Search among films that contain tin for a crystal with the wanted surface energy

Runs with PBEsol in VASP are made on 12 films that contain tin, one candidate at a time, to find one with a surface energy of 1.13 J/m² to within 0.03 J/m². The table below gives the mean nearest-neighbour distance of every candidate, taken from earlier calculations.

| candidate | crystal structure | film | mean nearest-neighbour distance (Å) |
|---|---|---|---|
| SiGeSn2O8(010) | Cmm2 | 9.6 Å | 1.8378 |
| GeSnO4(001) | I4_1/a | 5.4 Å | 1.8368 |
| AlSnBrN2(100) | I-4m2 | 5.5 Å | 2.0365 |
| Mg2Sn(111) | antifluorite | 3.9 Å | 2.8596 |
| GeSnTeSe(11-20) | R3m | 6.3 Å | 2.6392 |
| Mg2Sn3O8(100) | C2/m | 9.9 Å | 2.0010 |
| Ag2PdSn(100) | Pmn2_1 | 4.7 Å | 2.7640 |
| HgPtSn(110) | half-Heusler | 11.3 Å | 2.7474 |
| GeSnSb2Te5(010) | Cm | 9.1 Å | 2.8617 |
| SnAs(001) | rock salt | 11.4 Å | 2.7701 |
| NbCoSn(110) | half-Heusler | 4.2 Å | 2.3801 |
| GeSn2Pb(11-20) | P3m1 | 6.7 Å | 2.7516 |

As a guide: in earlier results for films that contain tin, a larger mean nearest-neighbour distance usually came with a lower surface energy.

The calculation for Ag2PdSn(100), the first candidate, gives 0.91 J/m². Since that is too low, GeSnTeSe(11-20) is run next for its smaller mean nearest-neighbour distance (2.6392 Å). It gives 0.44 J/m². With GeSnTeSe(11-20) the value moved away from the target rather than towards it, which shows that mean nearest-neighbour distance is not the whole story. The search continues. As the result is below the target, the next candidate should have a smaller mean nearest-neighbour distance. AlSnBrN2(100), at 2.0365 Å, comes out at 0.98 J/m². Linear estimate from the last two results: a mean nearest-neighbour distance of about 1.8691 Å. The closest remaining candidate is SiGeSn2O8(010), at 1.8378 Å, which gives 1.12 J/m². This crystal is the one sought, and the search ends.